Finding a crystal with a given density among crystals that contain ruthenium

The target is a density of 6.6 g/cm³ with a tolerance of 0.2 g/cm³, among 11 crystals that contain ruthenium. Calculations use PBE in Quantum ESPRESSO, one candidate at a time.

The following table gives the mean atomic mass, already known, for each candidate.

| candidate | structure | mean atomic mass (u) |
|---|---|---|
| Al3Cu3Ru2 | P-6m2 | 59 |
| Co2NiRuSi8 | P4/mmm | 42 |
| CoIrRuSi6 | P3m1 | 58 |
| HfIrRu2O8 | C2/m | 58 |
| Mn3Fe2RuAs3 | Amm2 | 67 |
| MgRuP2 | R3m | 47 |
| Cu2AgRu | P3m1 | 84 |
| Co2PtRuSi4 | R-3m | 66 |
| Ru2Mo2P3C | P3m1 | 62 |
| Ru3W | Cu3Au type | 122 |
| Ta2Ru2CN3 | P3m1 | 77 |

Among crystals that contain ruthenium, a higher mean atomic mass has mostly gone with a higher density in earlier results, and the search uses this.

The first calculation, for Ru2Mo2P3C, gives a density of 7.8 g/cm³. To bring the value down, the next choice has a lower mean atomic mass: CoIrRuSi6, with 58 u, giving 6.6 g/cm³. That matches the target of 6.6 g/cm³, and the search among the crystals stops here.